### Search over biaxial strain in the (110) plane for a target volume per atom in Ba2CuTeO6 (I4/mmm)

The target is a volume per atom of 13.45 Å³ ± 0.02 Å³ for Ba2CuTeO6 (I4/mmm). The biaxial strain in the (110) plane is varied, and each setting is evaluated with PBEsol in GPAW. Of all conceivable settings, runs are possible only at 0, +1, +2 and +3 %.

The search was started at 0 %, where a value of 13.32 Å³ was obtained. Because stretching a crystal usually gives it more volume, a result that is too low indicates on which side the next setting lies. +1 % was therefore run, giving 13.44 Å³. The required value of 13.45 Å³ is reproduced within the tolerance. No further settings were tried.